Which of 12 crystals of three elements has a mean nearest-neighbour distance of 1.83 Å, within 0.03 Å? This is found by calculations with LDA in CP2K, one candidate at a time. The mean atomic mass of each candidate is available beforehand. It is shown here.

```
candidate	structure	mean atomic mass (u)
GeSnO2	P4/nmm	55.8
Ge3Se4S2	P3m1	66.4
YInN2	P4/mmm	57.9
YGaN2	Pmc2_1	46.7
Al4GaSb5	R3m	78.6
InAlN2	Pmma	42.5
TiCo2Bi	Heusler	93.7
VGe2Sb	R3m	79.5
Ga2TeS	P4/mmm	74.8
ZnCd2S3	P3m1	64.4
ScAl3O6	Cm	22.2
Cu3AsSe4	P-43m	72.7
```

Earlier results are available for crystals of three elements. They show that those with a higher mean atomic mass mostly have a larger mean nearest-neighbour distance, and the candidates are chosen accordingly.

The search begins with ZnCd2S3. It gives 2.40 Å.

Too high a value is found. Next comes InAlN2, whose mean atomic mass is lower, at 42.5 u. The result is 1.85 Å.

The crystal sought has therefore been found.